Of 11 crystals that contain tellurium, which reaches a minimum direct gap of 1.59 eV, within 0.10 eV? Calculations with PBE0@PBE in GPAW answer this, one candidate at a time. The structures used here were relaxed with PBEsol in advance. The candidates and their known mean atomic mass are as follows.

| candidate | structure | mean atomic mass (u) |
|---|---|---|
| MgCdTeSe | P3m1 | 85.8 |
| SnPb2TeSe2 | I4mm | 136.4 |
| Zn2Cd2Te3S | Cm | 96.3 |
| ZnCd2Te2Se | P3m1 | 104.1 |
| CdGePbTe4 | I-4 | 128.9 |
| Li2Te | antifluorite | 47.2 |
| Zn3BeTe4 | P3m1 | 89.4 |
| NaTlSb2Te4 | C2/m | 122.7 |
| WMoTeO9 | P3m1 | 45.9 |
| MgCdTe2 | I-42d | 98.0 |
| Zn3Te2Se | I-4m2 | 88.4 |

For crystals that contain tellurium, earlier results link a higher mean atomic mass to a smaller minimum direct gap in most cases. The choice follows this rule.

The search starts with Zn2Cd2Te3S, which gives 2.02 eV. Too high. Next is a crystal with a higher mean atomic mass: ZnCd2Te2Se, at 104.1 u. It gives 1.54 eV. This meets the target within the tolerance, so the search ends here with this crystal.